The target is a uniaxial stress of -3.37 GPa for ZrHf3O8 (Amm2), with a tolerance of 0.60 GPa. The strain along [001] under uniaxial stress is varied, and each setting is calculated with PBEsol in Quantum ESPRESSO 7.5. Only the values -2, -1, +1 and +2 % can be sampled in the calculations.

The starting point is +1 %. It gives 2.98 GPa. The value so far is too high. We know that more stretching needs more tensile stress. The next run therefore used -2 %. It gave -6.96 GPa. The last two runs, joined by a straight line, point to about -0.9 %. At -1 %, the nearest available setting, the result is -3.31 GPa. This value is close enough to the target. The search is complete after three runs.